## A survey of films that contain cadmium for a chosen band gap

The aim is to identify one of 10 films that contain cadmium with a band gap of 1.2 eV, accurate to 0.1 eV, and PBE calculations in VASP are carried out candidate by candidate. The table below lists the mean nearest-neighbour distance of each candidate, taken from earlier calculations.

| candidate | crystal structure | film | mean nearest-neighbour distance (Å) |
|---|---|---|---|
| ScInCdO4(11-20) | R3m | 8.7 Å | 2.10 |
| Cd5Se2S3(11-20) | R3m | 6.4 Å | 2.54 |
| ZnCd2Te3(100) | I-4m2 | 9.1 Å | 2.73 |
| Ti2Cd(110) | I4/mmm | 4.1 Å | 2.77 |
| ZnCd3Te2Se2(010) | Cm | 4.4 Å | 2.57 |
| BaCd2Sb2(11-20) | P-3m1 | 7.3 Å | 3.00 |
| SmCd(110) | CsCl type | 5.5 Å | 3.28 |
| ZnCd3HgTe5(11-20) | R3m | 9.2 Å | 2.77 |
| CdTe(10-10) | wurtzite | 12.1 Å | 2.82 |
| CdHgSeS(11-20) | P3m1 | 4.3 Å | 2.51 |

For films that contain cadmium, earlier results show that the mean nearest-neighbour distance and the band gap mostly move in opposite directions, with a larger mean nearest-neighbour distance usually coinciding with a smaller band gap, and the search made use of this. The search starts with BaCd2Sb2(11-20), for which the calculation gives 0.4 eV. The value lies below the target, which points to a candidate whose mean nearest-neighbour distance is smaller. For ZnCd2Te3(100), with 2.73 Å, the result is 1.4 eV. Too high a result leads next to CdTe(10-10), whose mean nearest-neighbour distance of 2.82 Å is larger, and the calculation gives 1.2 eV. This value matches the target of 1.2 eV within the tolerance, so this crystal is the one sought.